# Searching crystals that contain gallium for a wanted Debye temperature

Among 12 crystals that contain gallium, the one with a Debye temperature of 254.4 K is to be found, to within 10.0 K. The candidates are calculated one at a time in MACE with MACE-MPA-0+D3(BJ).

For all candidates, the mean atomic mass is known in advance. It is given in the table below.

```
candidate	mean atomic mass (u)
Ga3BP4 (R3m)	43
GaIn4As5 (R3m)	90
AlGa3In2Sb2As4 (Cm)	84
Al4GaAs5 (I-4)	55
YGaCO (P6_3mc)	47
GaInAsN (Cm)	68
Ga2In2Bi3As (R3m)	134
Ga4SbAs2P (P3m1)	73
Ga2SbP (Pmc2_1)	73
GaBiO3 (cubic perovskite)	65
Sc2AlGaO6 (R3)	28
Y2AlGaIn2N6 (Pm)	49
```

From earlier results it is known that, for crystals that contain gallium, the Debye temperature is mostly lower when the mean atomic mass is higher. This rule, which is limited to crystals that contain gallium, is followed here.

1. The first candidate is Ga2In2Bi3As, for which a Debye temperature of 153.6 K is obtained.
2. This result is too low, so a crystal with a lower mean atomic mass is chosen next: GaIn4As5, whose mean atomic mass is 90 u. It gives 218.0 K.
3. If a straight line is drawn through the last two results, the target is expected at a mean atomic mass of about 65 u. The closest candidate left is GaBiO3 (65 u), for which 443.3 K is obtained.
4. By a linear estimate through the last two points, a mean atomic mass of about 86 u would be needed. Of the candidates not yet calculated, AlGa3In2Sb2As4 comes nearest, at 84 u, and its result is 249.7 K.

This crystal is therefore the one that was looked for, and the search is complete.